For ZnS (P6_3mc), the strain along [1-100] under uniaxial stress is varied until the mean nearest-neighbour distance is 2.3154 Å within 0.0009 Å. All runs use PET-MAD-S 1.6 in UPET. The settings open to calculation are -3, -2, -1 and 0 %, and no others.

The first run, at -1 %, gives 2.3271 Å.

The current value is too high. It is known that stretching a crystal usually moves its atoms apart. The next setting is therefore -3 %, giving 2.3151 Å.

That is close enough to the target, so the search stops here.